Among 12 crystals that contain gadolinium, we looked for a crystal whose maximum zone-centre phonon frequency without LO shift came to 147.71 cm⁻¹, to within 20.00 cm⁻¹, running MACE-MPA-0 in MACE 0.3.16 for one candidate at a time.

From earlier calculations we already had the volume per atom of each candidate, listed below.

```
candidate         structure  volume per atom (Å³)
NaGdO2             I4_1/amd                14.589
GdAg3Si2             P6/mmm                19.364
GdSn3            Cu3Au type                26.358
GdN               rock salt                15.542
GdBi2ClO4            P4/mmm                17.613
GdAlHg             P6_3/mmc                23.080
GdTiO3     cubic perovskite                12.017
GdLuIn2             Heusler                26.516
GdAgS2                  R3m                26.618
GdCdHg             P6_3/mmc                25.043
CeGdCuO4               Cmcm                13.208
GdGa3B3                 R3m                17.272
```

Earlier work on crystals that contain gadolinium had shown that a larger volume per atom mostly meant a lower maximum zone-centre phonon frequency without LO shift, so we chose accordingly. First up was GdAg3Si2. Its maximum zone-centre phonon frequency without LO shift was 259.79 cm⁻¹. It was too high, so we went for a crystal with a larger volume per atom. That was GdAlHg, at 23.080 Å³, and it came out at 263.76 cm⁻¹. The result for GdAlHg moved away from the target, against the rule of thumb, so volume per atom was not all that mattered. We went on with the search. With the result above the target, we chose GdCdHg, which had a larger volume per atom at 25.043 Å³, and got 136.09 cm⁻¹. That matched 147.71 cm⁻¹, which made this the crystal we had been after.